Which of 15 crystals of four elements has a maximum zone-centre phonon frequency without LO shift of 469.5 cm⁻¹, within 50.0 cm⁻¹? Calculations in VASP with PBEsol answer this, one candidate after another.

The table below gives the mean nearest-neighbour distance for each candidate. These values come from earlier calculations.

| candidate | structure | mean nearest-neighbour distance (Å) |
|---|---|---|
| Tl2CdGeTe4 | I-42m | 2.865 |
| MgZnTeSe | Pmm2 | 2.548 |
| Al2GaSbP2 | Cm | 2.409 |
| ZnCd5Se3S3 | P3m1 | 2.516 |
| RbKPtI6 | F-43m | 2.948 |
| CaLiAgS2 | I-4m2 | 2.727 |
| RbMgHBr2 | Pmmm | 2.557 |
| Al2GaAs2N | I-4m2 | 2.208 |
| GaTlCu2S4 | I-42m | 2.317 |
| AlGaAsN | P3m1 | 2.084 |
| BaZnC2O6 | R-3m | 1.532 |
| GaInB2N4 | P2/m | 1.543 |
| InNiAuSn | P3m1 | 2.612 |
| Ru2BiAsO6 | R3 | 2.035 |
| MgCdHgSe3 | P3m1 | 2.610 |

Earlier results for crystals of four elements show a pattern. Those with a larger mean nearest-neighbour distance mostly have a lower maximum zone-centre phonon frequency without LO shift. This guides our choice among them.

First, InNiAuSn is calculated. Its maximum zone-centre phonon frequency without LO shift is 229.9 cm⁻¹.

Since the result is too low, the next candidate has a smaller mean nearest-neighbour distance. It is Al2GaSbP2, whose mean nearest-neighbour distance is 2.409 Å. The calculation gives 433.7 cm⁻¹.

The value meets the target of 469.5 cm⁻¹. The search ends with this crystal.